Question: at which biaxial strain in the (010) plane does the volume per atom of Cu5AgSn2 (Pm) reach 15.04 Å³, within 0.03 Å³? Calculations with PET-MAD-S 1.6 in UPET 0.3.1 answer it. Only the following settings are available: -2, -1, 0, +1 and +2 %.

The first run is at -2 %. It gives 14.60 Å³. Because stretching a crystal usually gives it more volume and the current value is too low, the next setting to try is 0 %. This yields 14.87 Å³. By a linear estimate the target lies near +1.3 %. The nearest setting available is +1 %. Result: 15.02 Å³. The tolerance is met. The search stops here.

All runs are collected below. They appear in the order in which they were made.

```
strain (%)  volume per atom (Å³)
-2                         14.60
0                          14.87
1                          15.02
```